For MgZnCd2S4 (Pm), the biaxial strain in the (001) plane is sought at which the band gap equals 1.45 eV within a tolerance of 0.01 eV. The calculations are done with LDA in VASP 6.6.1. Prior to the calculations, each crystal structure had been relaxed with PBEsol. Calculations can be carried out only at the following settings: -1.2, 0, +1.2 and +2.4 %.

A first run is made at -1.2 %. It gives 1.55 eV.

The first run, at the extreme setting, gave a value that was too high, which leaves only one direction open. The run at 0 % comes next and yields 1.54 eV.

The direction was correct but the step was insufficient. At +1.2 %, further along, the result is 1.45 eV.

The result agrees with the target of 1.45 eV within the tolerance, so the search is complete after three runs.